To find which of 12 crystals of space group C2/m has a density of 16.685 g/cm³ within 0.300 g/cm³, I calculated the candidates one by one using SevenNet at the SevenNet-l3i5 level. The search draws on the known mean atomic mass of each candidate, given in this table.

| candidate | mean atomic mass (u) |
|---|---|
| GaInS3 | 56 |
| HfGe3O8 | 44 |
| HfSi3O8 | 33 |
| Hf5S2N5 | 86 |
| CoRhIr2 | 137 |
| Mg4ZrTiO8 | 26 |
| NiCuAg2Sn4 | 102 |
| Tl6Br5Cl | 138 |
| Na2IrO3 | 48 |
| Zr3CN2 | 52 |
| Ta2NbC3 | 82 |
| HfSn3O8 | 55 |

Earlier results for crystals of space group C2/m show that those with a higher mean atomic mass mostly have a higher density, and I used this to guide the choice.

1. I began with Ta2NbC3, which gave 12.005 g/cm³.
2. The value was too low. CoRhIr2 has a higher mean atomic mass (137 u) and gave 16.576 g/cm³.

With this result inside the tolerance, this crystal is the one sought, found after two runs.